What shear strain between [001] and [010] puts the minimum optical phonon frequency of GeSnO4 (Cmmm) at 89.60 cm⁻¹? Within 0.20 cm⁻¹ is good enough. We try settings one by one with PBE in CP2K. We can't pick any setting we like. We can run at 0, +1.8, +3.6 and +5.4 %, and only there.

Let's begin at +5.4 %. We get 88.76 cm⁻¹. Too low at the extreme setting. So we can drop that end and look only the other way. +1.8 % is next. The result is 89.98 cm⁻¹.

The straight line through the last two results reaches the target near +2.9 %. So next is +3.6 %, the closest we have. That gives 89.48 cm⁻¹. That is within the tolerance. We stop here.